The task: among 11 crystals that contain molybdenum, find one whose transverse speed of sound is 4.7 km/s, within 0.1 km/s. We run PET-OMat-S in UPET 0.3.1 for one crystal at a time.

Here is the mean atomic mass of each candidate. These values are already known.

```
candidate          mean atomic mass (u)
Mo3Si (Pm-3n)                        79
Cs2MoBr3Cl3 (R3m)                    79
TiMoN2 (R-3m)                        43
Ta2W2Mo (Cm)                        165
CoRu3Mo3 (R3m)                       93
Ti2AlMo (Heusler)                    55
VMoSi3Ge (Amm2)                      51
MoTe2O9 (Cmmm)                       41
Ag3Mo5 (C2/m)                       100
WMoSiC (P3m1)                        80
VNi4Mo (Pmmn)                        64
```

To choose, we use what earlier results show for crystals that contain molybdenum. Those with a higher mean atomic mass mostly have a lower transverse speed of sound. We begin with TiMoN2 and get 3.6 km/s. That is too low. So next we pick a crystal with a lower mean atomic mass: MoTe2O9, at 41 u. It gives 4.7 km/s. So the search ends here, after two runs. This is the crystal we wanted.